Which of 13 crystals that contain cobalt has a density of 10.92 g/cm³, within 0.20 g/cm³, was determined by calculating the density of the candidates one by one with PBEsol in VASP 6.6.1. The following table gives the known mean atomic mass for each candidate.

```
candidate,mean atomic mass (u)
FeCoNi3Pt3 (P-4m2),109.5
GdCoNi4 (Cmmm),75.2
Co2NiRu (Cmmm),69.4
CoNiRhRu (Pm),80.4
CoPt3Si4 (P2_1/m),94.6
Co3Pd3Si2Ge (P-6),69.4
Co2SiGe (Pmma),54.6
Co2NiSn2S2 (C2/m),68.3
Co2MoB4 (Immm),36.7
MnCoPd (I4mm),73.4
CoNi4Pt3Si8 (Cm),69.0
CoPd (Pmmn),82.7
CaCoNiGe2 (I-4m2),60.6
```

The choice of the next candidate was based on earlier results for crystals that contain cobalt, according to which a higher mean atomic mass is mostly accompanied by a higher density.

1. The first candidate was CaCoNiGe2, for which a density of 6.33 g/cm³ was obtained.
2. The value being below the target, the next candidate was CoPt3Si4, which has a higher mean atomic mass (94.6 u). It gave 11.23 g/cm³.
3. Since the value exceeded the target, CoPd, with a lower mean atomic mass of 82.7 u, was calculated next, yielding 10.83 g/cm³.

This crystal is therefore the one that was sought, and the search was ended.